# Progress report: searching films with (10-10) faces that contain nitrogen for a chosen electron affinity

The question is which of 10 films with (10-10) faces that contain nitrogen has an electron affinity of 3.5 eV, within 0.1 eV. We calculate the electron affinity with PBE in Quantum ESPRESSO 7.5, one candidate at a time.

For each candidate, the mean nearest-neighbour distance is known from previous calculations, as listed below.

<table>
<tr><th>candidate</th><th>crystal structure</th><th>film</th><th>mean nearest-neighbour distance (Å)</th></tr>
<tr><td>BN(10-10)</td><td>wurtzite</td><td>19.9 Å</td><td>1.538</td></tr>
<tr><td>Sc2InN3(10-10)</td><td>P-3m1</td><td>8.4 Å</td><td>2.095</td></tr>
<tr><td>InN(10-10)</td><td>wurtzite</td><td>9.3 Å</td><td>2.113</td></tr>
<tr><td>AlN(10-10)</td><td>wurtzite</td><td>10.9 Å</td><td>1.850</td></tr>
<tr><td>GaN(10-10)</td><td>wurtzite</td><td>13.9 Å</td><td>1.923</td></tr>
<tr><td>Sc2AlN3(10-10)</td><td>P-3m1</td><td>8.1 Å</td><td>2.008</td></tr>
<tr><td>YAl2N3(10-10)</td><td>P-3m1</td><td>13.4 Å</td><td>1.952</td></tr>
<tr><td>ScAl2N3(10-10)</td><td>P-3m1</td><td>9.1 Å</td><td>1.974</td></tr>
<tr><td>ScInN2(10-10)</td><td>R-3m</td><td>3.8 Å</td><td>2.133</td></tr>
<tr><td>Sc2GaN3(10-10)</td><td>P-3m1</td><td>10.9 Å</td><td>2.064</td></tr>
</table>

Earlier results for films with (10-10) faces that contain nitrogen show that those with a larger mean nearest-neighbour distance mostly have a larger electron affinity. We use this to guide the choice of candidates. We started with BN(10-10), which gives 2.6 eV. The target lies higher, so we went to a crystal with a larger mean nearest-neighbour distance: AlN(10-10), at 1.850 Å, which gives 3.0 eV. This falls short of the target. A candidate with a larger mean nearest-neighbour distance is needed, and YAl2N3(10-10), with a mean nearest-neighbour distance of 1.952 Å, gives 1.9 eV. The result for YAl2N3(10-10) moved away from the target, against the rule of thumb, so the mean nearest-neighbour distance is not all that counts. Since the value is too low, we picked ScInN2(10-10), which has a larger mean nearest-neighbour distance of 2.133 Å. The result is 4.0 eV. From a linear estimate through the last two points, the target corresponds to a mean nearest-neighbour distance near 2.090 Å. The closest candidate left is Sc2InN3(10-10), at 2.095 Å, which yields 3.5 eV. This is within the tolerance, so this crystal is the one sought.